# The band gap of NaNO2 (Imm2) as a function of share of N replaced by P

To establish the share of N replaced by P that gives NaNO2 (Imm2) a band gap of 4.1 eV, within 0.1 eV, a series of HSE06 calculations is run in VASP. Structural relaxation had been performed separately, with PBEsol, before the values reported here were computed. Calculations are available only at 0, 33.3, 66.7 and 100 %.

The first run, at 100 %, gives 3.2 eV.

A value that is too low at the very edge of the range leaves only one direction open. Accordingly, 66.7 % is tried next, with a result of 3.3 eV.

The result approached the target without reaching it, so the search continues in the same direction. At 33.3 % the value is 4.1 eV.

With this result inside the tolerance, the search is complete after three runs.

For reference, all runs are collected in the table below in chronological order.

| share replaced (%) | band gap (eV) |
|---|---|
| 100 | 3.2 |
| 66.7 | 3.3 |
| 33.3 | 4.1 |